Among 10 films that contain antimony, we look for one that reaches a surface energy of 0.528 J/m², within 0.010 J/m², calculating each candidate with MACE-MPA-0+D3(BJ) in MACE.

For each candidate, the mean nearest-neighbour distance is already known from earlier calculations:

```
candidate,crystal structure,film,mean nearest-neighbour distance (Å)
MgSiSb2(010),Pna2_1,13.5 Å,2.62
Li2TaSbO6(11-20),R-3,7.8 Å,1.92
GaSb(10-10),wurtzite,3.8 Å,2.65
PbSbS2Br(100),C2/m,6.8 Å,2.65
Al2SbAs(11-20),P3m1,4.2 Å,2.48
Ga4CdSb4S(11-20),R3m,8.6 Å,2.56
InSb(11-20),wurtzite,7.0 Å,2.81
Al4InSb4P(100),I-4,4.8 Å,2.61
Ga2SbP(100),Pmn2_1,6.2 Å,2.41
GaIn2Sb2As(010),Cm,4.5 Å,2.58
```

To choose among the candidates, the search uses what earlier results show for films that contain antimony, namely that a larger mean nearest-neighbour distance mostly comes with a lower surface energy.

The search starts with MgSiSb2(010), whose surface energy comes out as 0.587 J/m². This is too high, so the next candidate has a larger mean nearest-neighbour distance: GaSb(10-10), with 2.65 Å. It gives 0.547 J/m². Since the value is too high, we choose InSb(11-20), with a larger mean nearest-neighbour distance of 2.81 Å. The calculation gives 0.534 J/m². This crystal is therefore the one the search looks for.